Calculations at the PBE level with GPAW were used to find the thickness of a film with (11-20) faces for which the minimum direct gap of Zn2CdHgS4 (P3m1) equals 1.677 eV to within 0.030 eV. Runs can be performed only at the settings 4, 6, 8 and 10 Å, and no intermediate values are accessible.

The first calculation, performed at 4 Å, yielded 2.176 eV. The first run sat at the edge of the available settings and exceeded the target. The search therefore moved inward to 8 Å, where the result was 1.690 eV. With this value, the target is reproduced within the tolerance, and the search was terminated.